At which biaxial strain in the (001) plane does the strain normal to the plane of Bi2Sb2P3I3 (Cm) equal 0.601 %, within 0.100 %? Calculations with PBE+D3(BJ) in VASP 6.6.1 settle it. The search is limited to -1, -0.5, +0.5 and +1 %. Runs cannot be made at any other setting.

The opening run uses -1 %. It yields 1.217 %. The value so far is too high. It is known that a crystal that is stretched in a plane usually gets thinner across it. The next setting is therefore -0.5 %. It gives 0.603 %. This lies within the tolerance. The search took two runs.